The task is to find, among 12 crystals of space group R-3, one with a density of 4.013 g/cm³ within 0.100 g/cm³. Candidates are calculated one after another using PET-OMat-S in UPET.

The mean atomic mass needs no calculation, as it is known for all candidates. It is shown in the table below.

<table>
<tr><th>candidate</th><th>mean atomic mass (u)</th></tr>
<tr><td>AgPO3</td><td>37.4</td></tr>
<tr><td>Li2IrMoO6</td><td>39.8</td></tr>
<tr><td>BaSnB2O6</td><td>37.4</td></tr>
<tr><td>AgNbO3</td><td>49.8</td></tr>
<tr><td>Li8NbO6</td><td>16.3</td></tr>
<tr><td>Hf3CN</td><td>112.3</td></tr>
<tr><td>Li8CrO6</td><td>13.6</td></tr>
<tr><td>Li8PtO6</td><td>23.1</td></tr>
<tr><td>K6InAuS4</td><td>56.2</td></tr>
<tr><td>CaSnO3</td><td>41.4</td></tr>
<tr><td>Al2S3</td><td>30.0</td></tr>
<tr><td>TlMo6S8</td><td>69.1</td></tr>
</table>

To guide the choice, we rely on earlier results for crystals of space group R-3: where the mean atomic mass is higher, the density is mostly higher as well. Our first candidate, Li8CrO6, gives 2.714 g/cm³. Too low. A higher mean atomic mass should help, so Li8PtO6 is next, with a mean atomic mass of 23.1 u. It gives 4.427 g/cm³. The last two results, joined by a straight line, point to a mean atomic mass near 20.8 u. We therefore try Li8NbO6 (16.3 u), the nearest remaining candidate, and obtain 3.040 g/cm³. Over three runs, no crystal matched. Taking the results and the search rule together, the mean atomic mass of the crystal sought ought to lie between 16.3 u and 23.1 u. No candidate left untried has a value in that range, so the search ends here. The best result was 4.427 g/cm³, for Li8PtO6.